Calculations with PBE in VASP are made, one candidate after another, to find which of 15 boron-doped crystals reaches a change in volume per atom of −0.80 % within 0.20 %. Listed below is the distance to the site's neighbours of each candidate, as found in earlier calculations.

| candidate | crystal structure | defect | mean distance to neighbours (Å) |
|---|---|---|---|
| Nb2W3C2N3 | P-6m2 | B-doped, cell of 40 atoms | 2.24 |
| Si4GeC | Cm | B-doped, cell of 36 atoms | 2.06 |
| Zn6SeS5 | P3m1 | B-doped, cell of 36 atoms | 1.99 |
| TaC | P6_3mc | B-doped, cell of 32 atoms | 2.13 |
| Ta4WC5 | R-3m | B-doped, cell of 40 atoms | 2.25 |
| Cr2SiO4 | Fddd | B-doped, cell of 28 atoms | 1.51 |
| Zr3HfN4 | P-6m2 | B-doped, cell of 32 atoms | 2.32 |
| TiTa2C3 | P-3m1 | B-doped, cell of 24 atoms | 2.23 |
| Si3Ge3N8 | R3 | B-doped, cell of 28 atoms | 1.63 |
| Zr2SnC | P6_3/mmc | B-doped, cell of 32 atoms | 2.36 |
| MgCdC2O6 | R-3 | B-doped, cell of 40 atoms | 1.37 |
| Ca2Si3C | R32 | B-doped, cell of 24 atoms | 2.09 |
| SiGe | R3m | B-doped, cell of 32 atoms | 2.13 |
| NbAlWC | P-6m2 | B-doped, cell of 32 atoms | 2.18 |
| SiC2N4 | Pn-3m | B-doped, cell of 28 atoms | 1.31 |

Among boron-doped crystals, a larger distance to the site's neighbours has generally gone together with a larger change in volume per atom in earlier results, and the search makes use of this.

Starting with B-doped MgCdC2O6, one obtains a change in volume per atom of 0.44 %. This is too high, so a crystal with a smaller distance to the site's neighbours is taken next: B-doped SiC2N4, whose distance to the site's neighbours is 1.31 Å. It gives −0.75 %. This value agrees with the target of −0.80 % within the tolerance, so this crystal is the one sought.